The goal is a mean nearest-neighbour distance of 1.890 Å for GaAlN2 (R3m), with a tolerance of 0.001 Å. We vary the pressure and calculate each case with PET-MAD-S 1.6 in UPET 0.3.1. Not every setting can be computed. The runs are limited to 0, 1.5, 3 and 4.5 GPa.

At 0 GPa, the starting point, the value comes out as 1.904 Å. Here the result is too high. Since pressure usually brings the atoms closer together, we can tell where to look rather than guess. The next run uses 1.5 GPa, and it yields 1.899 Å.

A linear estimate from the last two runs puts the target at about 4.2 GPa. The closest setting we can use is 4.5 GPa, and it gives 1.890 Å. The result lies within the tolerance, so no further runs are needed.